**The mean nearest-neighbour distance of InAlN2 (P3m1) as a function of pressure**

This section locates, by PBE calculations in VASP 6.6.1, the pressure for which the mean nearest-neighbour distance of InAlN2 (P3m1) equals 1.9497 Å within 0.0010 Å. Calculations are available only at 0, 1.5, 3, 4.5 and 6 GPa.

At 0 GPa, the first calculation yields 1.9669 Å. The value so far is too high. Since pressure usually brings the atoms closer together, the next run used 3 GPa, which gave 1.9554 Å. The linear estimate from the last two runs places the target near 4.5 GPa. We run at 4.5 GPa, the closest available setting, and obtain 1.9500 Å. The value of 1.9500 Å at 4.5 GPa meets the target. In total, three runs were needed.

All runs are collected in the table below, in the order of execution.

```
pressure (GPa)  mean nearest-neighbour distance (Å)
0                                            1.9669
3                                            1.9554
4.5                                          1.9500
```